### Selecting a crystal by estimated Vickers hardness from crystals that contain boron

Candidates come from a set of 14 crystals that contain boron, and PET-MAD-S 1.6 calculations in UPET give the estimated Vickers hardness of each in turn until one reaches 12.5 GPa, within 0.5 GPa. The table below collects the formation energy of the candidates from earlier calculations.

| candidate | structure | formation energy (eV/atom) |
|---|---|---|
| AlB5P5N | P31m | −0.3577 |
| AlB3As2P2 | R3m | −0.1618 |
| BAs | zinc blende | −0.0984 |
| GaB2SbAs2 | P3m1 | 0.0393 |
| B3SbAsP | P3m1 | 0.0067 |
| AlB4As2P3 | R3m | −0.2324 |
| Al2BAsP2 | P3m1 | −0.3980 |
| InBSbAs | Pm | 0.2154 |
| InB2Sb3 | Imm2 | 0.2762 |
| InBP2 | P3m1 | 0.0619 |
| InB2P3 | R3 | −0.0156 |
| GaB3P4 | Cm | −0.3357 |
| AlInB2P4 | R3m | −0.1490 |
| InBSb2 | R3m | 0.3343 |

Among crystals that contain boron, a higher formation energy mostly goes with a lower estimated Vickers hardness, according to earlier results. The search uses this to choose among the candidates.

1. For the first candidate, InBSb2, the calculation yields an estimated Vickers hardness of 4.3 GPa.
2. To bring the result up toward the target, we choose a lower formation energy: InB2P3 with −0.0156 eV/atom, giving 8.6 GPa.
3. The last two results suggest, by a linear estimate, a formation energy of about −0.3330 eV/atom, so the next candidate is GaB3P4 (−0.3357 eV/atom). Its result is 16.8 GPa.
4. A linear estimate from the last two results points to a formation energy near −0.1678 eV/atom. The closest remaining candidate is AlB3As2P2, at −0.1618 eV/atom, and it yields 12.7 GPa.

That identifies the crystal in question, which ends the search after four runs.